We want to find the share of Ga replaced by Al at which the formation energy of Ga3InO6 (R3) reaches −2.76 eV/atom, within 0.04 eV/atom. We answer this with calculations using LDA in VASP 6.6.1. Only the following settings are possible for the runs: 0, 33.3, 66.7 and 100 %.

The first run is at 0 %. It gives −2.15 eV/atom.

The search started at one end of the range, and the result was too high. That leaves only the settings on one side. I chose 66.7 % for the next run. The result was −2.75 eV/atom. This result is within the tolerance. The search took two runs in total.